Runs with PBEsol in GPAW were carried out on SnO2 (rutile) to find the strain along [100] under uniaxial stress that gives a volume per atom of 12.134 Å³, within 0.004 Å³. Only the settings -1.5, -0.75, 0, +0.75 and +1.5 % are available for the runs.

A first run was made at 0 %, giving 12.115 Å³.

Because stretching a crystal usually gives it more volume, a value that is too low indicates on which side the next setting should lie. The run is therefore made with +0.75 %. It gives 12.134 Å³. This agrees with the target of 12.134 Å³ within the tolerance. The search is therefore completed, after two runs.